Using PBE+D3 in GPAW, the lattice parameter a is calculated for candidates from 14 crystals with the rock-salt structure in turn until one lies within 0.0400 Å of 6.0591 Å. Known values of mean atomic mass for all candidates are listed here.

\begin{tabular}{lr}
\hline
candidate & mean atomic mass (u) \\
\hline
CeP & 86 \\
CeN & 77 \\
SrO & 52 \\
CdTe & 120 \\
NaCl & 29 \\
CeC & 76 \\
CdS & 72 \\
ZnS & 49 \\
BiSb & 165 \\
CeS & 86 \\
CaSe & 60 \\
InS & 73 \\
InSe & 97 \\
LaP & 85 \\
\hline
\end{tabular}

In earlier results for crystals with the rock-salt structure, the mean atomic mass and the lattice parameter a mostly rise together: a higher mean atomic mass comes with a larger lattice parameter a. This is used to select candidates.

The first calculation, for InSe, yields a lattice parameter a of 5.8571 Å. The result is too low, so the next candidate has a higher mean atomic mass: CdTe, at 120 u. It gives 6.0366 Å. This is within the tolerance. The search ends after two runs with this crystal.